**Biaxial strain in the (0001) plane and the mean nearest-neighbour distance of NbN (WC type)**

The question here is at which biaxial strain in the (0001) plane the mean nearest-neighbour distance of NbN (WC type) comes within 0.0010 Å of 2.2198 Å. I answered it with PBE calculations in VASP 6.6.1. Calculations are possible at -2.4, -1.6, -0.8 and 0 % only, and at no other setting.

The first run, at -2.4 %, gives 2.2122 Å. The current value is too low. From physics, stretching a crystal usually moves its atoms apart. The next setting is therefore -1.6 %, and there the value is 2.2196 Å. I accepted this value, since it lies within the tolerance, and made no further runs.